## Finding the share of Si replaced by Ga at which TiSi2 (Fddd) has the desired lattice parameter c

At what share of Si replaced by Ga does the lattice parameter c of TiSi2 (Fddd) reach 8.5822 Å, within 0.0040 Å? This is determined by calculations with PET-OMat-S in UPET. Calculations are possible at 0, 4.17, 6.25 and 25 % and at no other settings.

A first run is made at 0 %. It gives 8.5698 Å. The first value, obtained at the extreme setting, falls short of the target. Only one side is left open, and the next run, with 6.25 %, gives 8.5998 Å. By a linear estimate from the last two runs, the target lies near 2.6 %. The closest available setting, 4.17 %, gives 8.5899 Å. Neither 0 % nor 4.17 % gives a result within the tolerance, although the target of 8.5822 Å lies between them and no setting exists between the two. Of these, 4.17 % is closer, with 8.5899 Å. By a straight line between the two results, the target would be reached at about 2.6 %.